## Ba2N (R-3m): control of the Fermi velocity by variation of the pressure

For Ba2N (R-3m), the pressure is sought at which a Fermi velocity of 2.94 ×10⁵ m/s is obtained, with a tolerance of 0.01 ×10⁵ m/s. All runs were carried out with r2SCAN+rVV10 in the unnamed plane-wave code. Runs can be carried out at 0, 0.5, 1 and 2 GPa and at no other settings.

Starting at 0 GPa, the calculation yields 3.07 ×10⁵ m/s. Since the value at the extreme setting used first was too high, the search was continued on the only remaining side, with 1 GPa. A value of 2.98 ×10⁵ m/s was obtained.

The previous step went in the right direction but not far enough. The next calculation is therefore performed further on, at 2 GPa, and gives 2.94 ×10⁵ m/s. This is within the tolerance of the target, 2.94 ×10⁵ m/s, and the search was ended after three runs.